There are 12 crystals that contain phosphorus to choose from. We want one with a band gap of 1.864 eV, give or take 0.050 eV. We calculate one candidate at a time with PBE0 in PySCF. The crystal structures were relaxed with LDA before these calculations. For each candidate, the mean atomic mass is known in advance. The values are listed here.

\begin{tabular}{lr}
\hline
candidate & mean atomic mass (u) \\
\hline
In2AsP (Pmn2\_1) & 84 \\
Al4AsP3 (Amm2) & 34 \\
In4AsP3 (Amm2) & 78 \\
Al2AsP (Pmn2\_1) & 40 \\
Ga2In2SbP3 (Cmm2) & 73 \\
Ga4SbP3 (P-43m) & 62 \\
In4SbP3 (P-43m) & 84 \\
GaIn3SbP3 (R3m) & 79 \\
Ga3InSbP3 (R3m) & 67 \\
Al4SbAs2P (R3m) & 51 \\
In3AsP2 (P3m1) & 80 \\
Al3AsP2 (P3m1) & 36 \\
\hline
\end{tabular}

The choice was guided by earlier results for crystals that contain phosphorus. In that group, those with a higher mean atomic mass mostly have a smaller band gap. The search begins with Al4AsP3. Its band gap is 2.720 eV. The result is above the target. The next candidate should have a higher mean atomic mass. We choose Ga3InSbP3, at 67 u. It gives 1.659 eV. The last two results give a linear estimate of about 61 u for the mean atomic mass. Among those left, Ga4SbP3 is nearest, at 62 u. It gives 1.859 eV. It meets the target within the tolerance. The search needed three runs to find this crystal.